A target density of states near the Fermi level among films that contain zirconium

Task: among 9 films that contain zirconium, find one whose density of states near the Fermi level is 0.497 states/eV per atom, within 0.030 states/eV per atom. The density of states near the Fermi level comes from r2SCAN calculations in the unnamed plane-wave code, done one at a time. The mean nearest-neighbour distance of each candidate is known from earlier calculations:

| candidate | crystal structure | film | mean nearest-neighbour distance (Å) |
|---|---|---|---|
| ZrNi2Si2(100) | I4/mmm | 7.5 Å | 2.339 |
| Zr4AgAu(110) | P4/mmm | 6.9 Å | 2.916 |
| ZrTiSi2(100) | P2_1/m | 5.1 Å | 2.582 |
| Zr2Al(101) | I4/mcm | 8.5 Å | 2.812 |
| ZrB2(10-11) | P6/mmm | 8.6 Å | 2.015 |
| Zr3FeCo2B3C3(100) | – | 10 Å, Fe at the surface | 1.814 |
| ZrV2CN2(11-20) | P3m1 | 4.5 Å | 1.997 |
| Zr2TaGe2(100) | P4/mbm | 3.5 Å | 2.752 |
| Zr3O2(10-11) | R-3c | 13.8 Å | 2.208 |

Previous results for films that contain zirconium suggest a link: a larger mean nearest-neighbour distance mostly comes with a higher density of states near the Fermi level. The choice of candidates follows this.

ZrNi2Si2(100) is calculated first. The result is 0.802 states/eV per atom.

The result is above the target. A crystal with a smaller mean nearest-neighbour distance is next, ZrB2(10-11) at 2.015 Å, and it gives 0.225 states/eV per atom.

A straight line through the last two results reaches the target at a mean nearest-neighbour distance near 2.168 Å. Next is Zr3O2(10-11), closest at 2.208 Å, which gives 0.442 states/eV per atom.

The search ends without a match. Based on the results so far and the rule that guided the search, the wanted crystal should have a mean nearest-neighbour distance between 2.208 Å and 2.339 Å. None of the untried candidates falls in that range. The closest result was that of Zr3O2(10-11), at 0.442 states/eV per atom.